Target: a minimum direct gap of 2.52 eV within 0.20 eV. Candidates: 9 crystals of space group R3m. Calculations: G0W0@LDA, ABINIT, one at a time. The crystal structures were relaxed beforehand with PBE. Each candidate, with its mean atomic mass, which is already known:

| candidate | mean atomic mass (u) |
|---|---|
| KNbO3 | 36 |
| LiNbO3 | 30 |
| Ga2AsP | 61 |
| NaNbO3 | 33 |
| KNO3 | 20 |
| AlInP2 | 51 |
| CsGeCl3 | 62 |
| KNbSe3 | 74 |
| Al2AsP | 40 |

Among crystals of space group R3m, a higher mean atomic mass has mostly gone with a smaller minimum direct gap in earlier results. The choice of candidate follows this trend.

For LiNbO3, the first candidate, the minimum direct gap is 5.52 eV. The result exceeds the target. Next: AlInP2, whose mean atomic mass is higher (51 u). Result: 2.06 eV. Too low, so a crystal with a lower mean atomic mass is next: Al2AsP, with mean atomic mass 40 u. It gives 2.57 eV. This meets the target of 2.52 eV, so the search ends with this crystal.